### Search over biaxial strain in the (11-20) plane for a target mean nearest-neighbour distance in NbCrAlC (P-6m2)

Task for NbCrAlC (P-6m2): tune the biaxial strain in the (11-20) plane until the mean nearest-neighbour distance hits 2.216 Å, within 0.001 Å. All runs use PBEsol in Quantum ESPRESSO 7.5. The only settings we can calculate are 0, +0.8, +1.6 and +2.4 %.

We start at 0 % and get 2.212 Å.
The current value is too low. Because stretching a crystal usually moves its atoms apart, the search continues with +1.6 % and gets 2.222 Å.
From the last two runs a straight line gives roughly +0.64 %. We take +0.8 % as the nearest setting. Result: 2.217 Å.
The value is close enough to 2.216 Å, so the search closes after three runs.

The following table collects the runs above in chronological order.

```
strain (%)  mean nearest-neighbour distance (Å)
0                                         2.212
1.6                                       2.222
0.8                                       2.217
```